# Selection of a crystal from crystals that contain tellurium by its band gap

This search covers 9 crystals that contain tellurium. It looks for a band gap of 2.674 eV, within 0.060 eV. Each run is an RS-DDH calculation in VASP for a single candidate. The calculations used structures relaxed earlier with PBEsol. The following table gives each candidate with its mean atomic mass, known beforehand.

| candidate | structure | mean atomic mass (u) |
|---|---|---|
| Li2Ga2TeSe3 | C2 | 64.73 |
| Ca2GaAgTe4 | I-42m | 96.02 |
| Li2Ga2TeO3 | C2 | 41.12 |
| GaCd2AgTe4 | I-42m | 114.10 |
| MgGa2Te4 | I-4 | 96.31 |
| MgGa2TeSe3 | P1 | 75.47 |
| Li2Ga2TeS3 | C2 | 47.14 |
| MgGa2Te2Se2 | C2 | 82.41 |
| MgGa2Te3Se | P1 | 89.36 |

For crystals that contain tellurium, earlier results link the mean atomic mass to the band gap. A higher mean atomic mass mostly means a smaller band gap. Candidates are chosen accordingly.

The search starts with Li2Ga2TeSe3. The calculated band gap is 3.059 eV.

Too high. The next pick is MgGa2TeSe3, whose mean atomic mass is higher, at 75.47 u. It gives 2.668 eV.

Its value meets the target of 2.674 eV within the tolerance. The search stops with this crystal.